To find a band gap of 1.586 eV, within 0.060 eV, among 9 crystals that contain aluminium, I ran PBE+rVV10L calculations in VASP for one candidate after another. These values refer to structures relaxed beforehand with PBE+D3(BJ).

Each candidate's mean atomic mass, which was available beforehand, is given below.

```
candidate           mean atomic mass (u)
TaAlS4 (P-6m2)                        56
Al2SeS (R3m)                          41
TaAlTe4 (P-6m2)                      120
Al2PN (P-6m2)                         25
AlPSe2S2 (P-4)                        47
AlAsSe2S2 (P-4)                       54
Al3GaIn4Se4S4 (Pm)                    66
Al4Te3Se3 (P2/m)                      73
AlB3N4 (Pmm2)                         14
```

For crystals that contain aluminium, previous results indicate that the mean atomic mass and the band gap tend to move in opposite directions: where the mean atomic mass is higher, the band gap is mostly smaller. This informs the order of candidates.

For the first candidate, Al3GaIn4Se4S4, the band gap comes out as 1.045 eV.

The value is too low. Moving to a lower mean atomic mass, the next candidate was AlPSe2S2, with 47 u, and it gave 1.614 eV.

This crystal is accordingly the one that was being looked for, and no further candidates need to be examined.